**Picking a crystal from crystals of space group Cmcm that contain bromine by its minimum direct gap**

This page records a search among 9 crystals of space group Cmcm that contain bromine for a minimum direct gap of 0.84 eV (tolerance 0.10 eV). Calculations were done one by one with PBEsol in VASP 6.6.1. The formation energy of each candidate is already known from earlier calculations, and I list it in the table below.

| candidate | formation energy (eV/atom) |
|---|---|
| LiH2BrO | −1.368 |
| NaIBr2O2 | −0.759 |
| Cu2AgBr3 | −0.287 |
| TlCu2Br3 | −0.540 |
| CsAu2Br3 | −0.660 |
| NaBBr4 | −0.972 |
| InBr | −0.733 |
| CsAg2Br3 | −0.923 |
| NaCu2Br3 | −0.743 |

Earlier results for crystals of space group Cmcm that contain bromine show that those with a higher formation energy mostly have a smaller minimum direct gap. I used this to guide the choice. I started with CsAu2Br3, which gives 1.43 eV. To bring the value down I chose TlCu2Br3, with a higher formation energy (−0.540 eV/atom). It gives 1.79 eV. The result for TlCu2Br3 moved away from the target, against the rule of thumb, so formation energy is not all that counts. I continued the search. Since the result is above the target, I picked Cu2AgBr3, with a higher formation energy of −0.287 eV/atom. Its result is 0.84 eV. This is the crystal I was looking for, so the search ends here.